### Setting biaxial strain in the (0001) plane so that MgZnO2 (P3m1) has the wanted mean nearest-neighbour distance

We look for the biaxial strain in the (0001) plane that brings the mean nearest-neighbour distance of MgZnO2 (P3m1) to 1.9608 Å, within 0.0010 Å, calculating each setting with rigid-ion Morse in LAMMPS. The settings available for the runs are -1.5, 0, +1.5 and +3 %, and no others.

First setting: 0 %. Result: 1.9702 Å.
Because stretching a crystal usually moves its atoms apart and the current value is too high, the next setting to try is -1.5 %. This yields 1.9609 Å.
The result matches the target within the tolerance, so we stop here.